The pressure is to be found at which MgSn5O6 (Pm) has a lattice parameter b of 3.193 Å, within 0.002 Å. Calculations are done with PBE+D3(BJ) in GPAW. The available settings are limited to 0, 2.5, 5 and 7.5 GPa.

The first run is made at 5 GPa. Result: 3.176 Å. So far the result is too low. It is known that pressure usually shortens the lattice parameters. The next setting was therefore 2.5 GPa, which gave 3.192 Å. The target of 3.193 Å is met within the tolerance. The search is complete after two runs.